### MoN (P6_3/mmc): adjusting the strain along [0001] under uniaxial stress to set the mean nearest-neighbour distance

Runs with SevenNet-0 in SevenNet were used to locate the strain along [0001] under uniaxial stress at which the mean nearest-neighbour distance of MoN (P6_3/mmc) equals 2.196 Å to within 0.001 Å. Calculations can only be done at 0, +0.8, +1.6 and +2.4 %.

The first run is at 0 % and gives 2.181 Å.

So far the value is too low. The next setting follows from the fact that stretching a crystal usually moves its atoms apart, which points to +1.6 %. Its result is 2.191 Å.

Drawing a straight line through the last two results gives roughly +2.40 %. The next run is at +2.4 %, the nearest available setting, and gives 2.196 Å.

This is close enough to 2.196 Å, and the search ends after three runs.